## Search for a target density among crystals of space group R-3m

Using optB88-vdW in SIESTA 5.4.2, I went through 9 crystals of space group R-3m one at a time to find one with a density of 5.401 g/cm³, allowing 0.400 g/cm³. For every candidate the mean atomic mass was already available, as listed below.

```
candidate  mean atomic mass (u)
MnBi2Se4                  112.7
Pb2SeS                    131.4
NiRu                       79.9
V2Ir3Ru3                  122.7
CaSi2                      32.1
BaSrF4                     50.2
IrRu                      146.6
TaS2                       81.7
CuCl2                      44.8
```

I relied on a trend seen in earlier results for crystals of space group R-3m: a higher mean atomic mass mostly came with a higher density.

First I calculated CaSi2. Its density was 2.352 g/cm³. The result was below the target, so the next candidate needed a higher mean atomic mass. I chose BaSrF4 (50.2 u), which gave 4.662 g/cm³. The result fell short, so the next pick was NiRu, which has a higher mean atomic mass (79.9 u). That gave 10.555 g/cm³. No untried candidate had a mean atomic mass between 50.2 u and 79.9 u, which is where the results and the search rule placed the crystal we were after. I closed the search at that point. The closest value came from BaSrF4, at 4.662 g/cm³.